Using r2SCAN+D3(BJ) in GPAW, we calculate the mean nearest-neighbour distance of 10 crystals of space group P3m1 one by one until a value of 2.5515 Å, within 0.0100 Å, is found. The following table gives the mean atomic mass, which is known for all candidates.

```
candidate	mean atomic mass (u)
Al2SbP	51.67
ZrSnS4	56.36
Nb3MoSeS7	56.50
Al3As2P	43.63
TiSnS4	49.14
MgSiP2	28.58
MgCdTe2	97.98
Al4Se3S	47.11
Zn3HgSe2S2	77.35
SnTeS	92.79
```

Earlier results for crystals of space group P3m1 show that those with a higher mean atomic mass mostly have a larger mean nearest-neighbour distance. This tendency guides the choice among the candidates.

We start with MgSiP2, which gives 2.2658 Å. The result lies below the target. Moving to a higher mean atomic mass, we calculate Zn3HgSe2S2 (mean atomic mass 77.35 u) and find 2.3990 Å. Because this is too low, the search moves to MgCdTe2, a crystal with a higher mean atomic mass of 97.98 u. Its result is 2.7919 Å. A straight line through the last two results puts the target at a mean atomic mass of about 85.36 u. Of the crystals left, SnTeS comes nearest, with 92.79 u, and gives 2.7251 Å. For the wanted crystal, the guiding rule and the computed results point to a mean atomic mass in the range from 77.35 u to 92.79 u. None of the candidates not yet tried lies within that range, and so the search stops after the four runs. The nearest value we obtained was 2.3990 Å, for Zn3HgSe2S2.